### Finding the biaxial strain in the (0001) plane that gives AlIn6As2P5 (R3m) a target band gap

The question here is at which biaxial strain in the (0001) plane the band gap of AlIn6As2P5 (R3m) reaches 0.411 eV, within 0.004 eV, and we answer it with PBEsol calculations in SIESTA. Only the settings -1.5, 0, +1.5 and +3 % are available for runs, so the search is limited to these.

Starting from +1.5 %, the result is 0.351 eV. The value is too low, and one run cannot show which direction helps, so we add a run at 0 %, giving 0.400 eV. The direction is right but the step was too small. Going further to -1.5 % gives 0.409 eV. With that, the result sits within the tolerance of the target, and the search closes after three runs.

For reference, all of these runs are collected here in the order in which they were made.

```
strain (%)  band gap (eV)
1.5                 0.351
0                   0.400
-1.5                0.409
```